Matching a given minimum direct gap among crystals of space group R3m

The aim is to find which of 14 crystals of space group R3m has a minimum direct gap of 2.57 eV, within 0.10 eV. The minimum direct gap is calculated for one candidate at a time with rev-vdW-DF2 in Quantum ESPRESSO 7.5. For each candidate, the mean nearest-neighbour distance has been determined in earlier calculations:

| candidate | mean nearest-neighbour distance (Å) |
|---|---|
| SrPbPI | 3.022 |
| AlGaO3 | 1.858 |
| SnPbTeSe | 3.085 |
| BN | 1.450 |
| Ga2AsBr | 2.562 |
| BiSbS3 | 2.755 |
| NaPO3 | 1.662 |
| GeSe | 2.671 |
| LiPO3 | 1.567 |
| InS | 2.542 |
| SrPbAsI | 3.075 |
| ScBN2 | 1.706 |
| AlSe | 2.462 |
| SrPbSbI | 3.197 |

Earlier results for crystals of space group R3m show that a larger mean nearest-neighbour distance mostly goes with a smaller minimum direct gap. This tendency guided the choice of candidates.

1. BiSbS3 is calculated first and gives 0.42 eV.
2. Since the result is too low, ScBN2 is chosen next for its smaller mean nearest-neighbour distance of 1.706 Å. Its calculated value is 2.59 eV.

As the result lies within the tolerance, the search ended with this crystal.